Which of 10 crystals of space group R-3m has a longitudinal speed of sound of 3.285 km/s, within 0.300 km/s? The longitudinal speed of sound is calculated with PET-MAD-S 1.6 in UPET 0.3.1, one candidate at a time. The table below lists the volume per atom of every candidate, taken from earlier calculations.

| candidate | volume per atom (Å³) |
|---|---|
| Zr7C3N4 | 12.59 |
| ScTiN2 | 10.35 |
| HgGeTe2 | 27.56 |
| RuMoN2 | 9.83 |
| Ta2GeC | 14.24 |
| YAl4N5 | 9.48 |
| Pb2NCl | 22.88 |
| Li | 21.08 |
| CsRbF2 | 24.64 |
| LiYS2 | 20.42 |

The choice is guided by earlier results for crystals of space group R-3m, in which a larger volume per atom mostly comes with a lower longitudinal speed of sound. The first candidate is ScTiN2, with a longitudinal speed of sound of 9.729 km/s. This is too high, so the next candidate should have a larger volume per atom: HgGeTe2, with 27.56 Å³. It gives 2.957 km/s. A linear estimate based on the last two results points to a volume per atom of about 26.73 Å³. We take CsRbF2, whose volume per atom of 24.64 Å³ is closest among those left, and get 3.149 km/s. No further crystals need to be checked, since this one is within the tolerance of the target.